# Matching a required shear modulus among crystals of space group Pm-3m

Which of 10 crystals of space group Pm-3m reaches a shear modulus of 53.5 GPa, within 3.0 GPa? Candidates are calculated one after another with LDA in GPAW. The table lists the volume per atom of every candidate, taken from earlier calculations.

<table>
<tr><th>candidate</th><th>volume per atom (Å³)</th></tr>
<tr><td>Zr4PN3</td><td>13.10</td></tr>
<tr><td>Ca3AsN</td><td>20.19</td></tr>
<tr><td>ScAg3C</td><td>15.35</td></tr>
<tr><td>Ca3ZnO4</td><td>12.24</td></tr>
<tr><td>Sc4Sb3As</td><td>22.58</td></tr>
<tr><td>Mg3CdO4</td><td>10.22</td></tr>
<tr><td>SrB6</td><td>10.11</td></tr>
<tr><td>Ca3SbN</td><td>21.46</td></tr>
<tr><td>Ca3PN</td><td>19.71</td></tr>
<tr><td>TiIn3N4</td><td>11.58</td></tr>
</table>

Among crystals of space group Pm-3m, a larger volume per atom has mostly gone with a lower shear modulus in earlier results. The search uses this to choose candidates.

The first candidate is Ca3AsN, with a shear modulus of 58.9 GPa. To bring the value down, Ca3SbN (volume per atom 21.46 Å³, so larger) is tried: 56.8 GPa. The value is too high. Sc4Sb3As, whose volume per atom is larger at 22.58 Å³, gives 43.5 GPa. The results and the guiding rule place the required volume per atom between 21.46 Å³ and 22.58 Å³, for a target of 53.5 GPa. No remaining candidate has a volume per atom in that range, so the search ends here. The nearest value obtained was 56.8 GPa, for Ca3SbN.